## Au (fcc): finding the share of Au replaced by Pd for a given shear modulus

The shear modulus of Au (fcc) is to be brought to 41.97 GPa, within 0.90 GPa, by choosing the share of Au replaced by Pd. Each run is an EAM calculation in LAMMPS 22 Jul 2025. The available settings are 0, 12.5, 62.5, 75 and 100 %. Runs cannot be performed anywhere else.

We start at 0 % and obtain 27.53 GPa. Since the first run was already at an end of the range and came out too low, all remaining settings lie on one side. 62.5 % is next and gives 39.17 GPa. Linearly, the target would lie at about 78 %. The closest setting available is 75 %. It gives 41.52 GPa. This falls within the tolerance, which ends the search.